### The mean nearest-neighbour distance of crystals of space group P-6m2: a screening study

Which of 11 crystals of space group P-6m2 has a mean nearest-neighbour distance of 2.72 Å, within 0.03 Å? We calculate the mean nearest-neighbour distance with PBE in Quantum ESPRESSO, one candidate at a time. The table gives the known mean atomic mass of every candidate.

| candidate | mean atomic mass (u) |
|---|---|
| AlGaIn2O6 | 42.2 |
| LiFe6P4 | 42.4 |
| CoNi2Cu | 60.0 |
| ZrIn2S2N2 | 59.0 |
| BaSrZr2S6 | 60.0 |
| NbMoN2 | 54.2 |
| Sc2CrSiN4 | 28.3 |
| Ni7Si4 | 47.6 |
| VMoAs2 | 74.2 |
| PdRu4Si | 89.8 |
| PtIr3 | 192.9 |

The choice is guided by earlier results for crystals of space group P-6m2, in which a higher mean atomic mass mostly goes with a larger mean nearest-neighbour distance. Starting with Ni7Si4, we obtain 2.32 Å. The result lies below the target, so we pick PdRu4Si, whose mean atomic mass of 89.8 u is higher. Its result is 2.53 Å. The result is too low. Going to a higher mean atomic mass leads us to PtIr3 (mean atomic mass 192.9 u), with a result of 2.72 Å. This crystal therefore meets the target of 2.72 Å, and the search is complete.